Finding the pressure that gives YScGaN3 (Imm2) a target band gap

Which pressure brings the band gap of YScGaN3 (Imm2) to 0.712 eV, give or take 0.005 eV? The answer comes from LDA calculations in SIESTA. For the crystal structures, a prior relaxation with PBEsol was used. Results are available for 0, 5, 10 and 15 GPa, and nowhere in between.

First, at 0 GPa: 0.809 eV. Starting from an end of the range produced a value that was too high, so all remaining candidates lie on one side. Next in line is 5 GPa, with a result of 0.777 eV.

Drawing a straight line through the last two results puts the target near 15.2 GPa. The closest setting on offer, 15 GPa, gives 0.715 eV. Since this lies within the tolerance of the target, no further runs are needed.